Let's find which share of Co replaced by Cu brings the distance to the site's neighbours of TaAlCo2 (P4/mmm) to 2.673 Å, within 0.001 Å. The calculations use PBEsol in VASP. The set of possible runs is limited to 0, 6.25, 12.5 and 25 %.

The first run, at 6.25 %, gives 2.670 Å.

That's under the target, and a single run doesn't show the direction. So we try 12.5 %, and that gives 2.673 Å. This result is within the tolerance, which ends the search.